**On the choice of biaxial strain in the (001) plane that gives ZrO2 (P2_1/c) a desired minimum direct gap**

Calculations with PBEsol in Quantum ESPRESSO are used to determine the biaxial strain in the (001) plane at which ZrO2 (P2_1/c) attains a minimum direct gap of 3.62 eV, to within 0.01 eV. It should be kept in mind that the available settings are restricted to -2, -1, 0, +1 and +2 %, and no calculation can be performed between or beyond them.

Starting at 0 %, one obtains 3.65 eV. The value so far lies above the target, but one run alone does not reveal the direction in which to move, so a second is made at -1 %, giving 3.68 eV.

A straight line through the last two runs reaches the target at about +1.0 %. The nearest available setting is +1 %, which gives 3.62 eV. This lies within the tolerance, and the search ends here.